Let's search 10 crystals that contain zirconium for one whose longitudinal speed of sound comes to 6.1 km/s, within 0.1 km/s, calculating one candidate at a time with MACE-MPA-0+D3(BJ) in MACE 0.3.16. So we start from what earlier calculations give for the volume per atom of each candidate:

| candidate | structure | volume per atom (Å³) |
|---|---|---|
| SrZr2PbO6 | Pmm2 | 14.77 |
| ZrSiTe | P4/nmm | 20.36 |
| Ba2ZrHf3Sn2O12 | Cm | 14.72 |
| ZrTiSi2N4O2 | P1 | 14.29 |
| ZrGeO4 | Pmn2_1 | 11.33 |
| Mg2ZrHfTi2O10 | Cm | 12.53 |
| BaZr2PbO6 | Fm-3m | 14.91 |
| Ca2ZrPbO6 | P4/mmm | 14.61 |
| Zr2HfSnO8 | C222 | 14.41 |
| Zr3Si3N8 | Pm | 13.53 |

So for crystals that contain zirconium, earlier results say the volume per atom and the longitudinal speed of sound mostly move in opposite directions. A larger volume per atom tends to mean a lower longitudinal speed of sound, and we pick on that basis.

The search opens with Ba2ZrHf3Sn2O12, with a longitudinal speed of sound of 5.5 km/s. Below the target. Next is Mg2ZrHfTi2O10, whose volume per atom is smaller at 12.53 Å³, giving 7.0 km/s. If the change between the last two results were linear, the target would sit at a volume per atom of about 13.84 Å³. Among those left, Zr3Si3N8 is closest at 13.53 Å³. It gives 6.1 km/s. So this is the crystal we were looking for.